The aim is the thickness of a film with (11-20) faces that brings the minimum direct gap of ZnS (wurtzite) to 3.994 eV, within 0.010 eV. Calculations with HSE06@PBE in GPAW answer this. All crystal structures were relaxed beforehand with PBEsol. The accessible settings are limited to 5.7, 7.6, 9.5 and 11.3 Å.

The first run, at 9.5 Å, gives 3.852 eV. Too low, but with one run the direction is unknown. A second run at 7.6 Å gives 3.937 eV. The last step went the right way but not far enough, so the next run is at 5.7 Å, further on. It gives 3.992 eV. The result matches the target of 3.994 eV within tolerance, and no further runs are needed.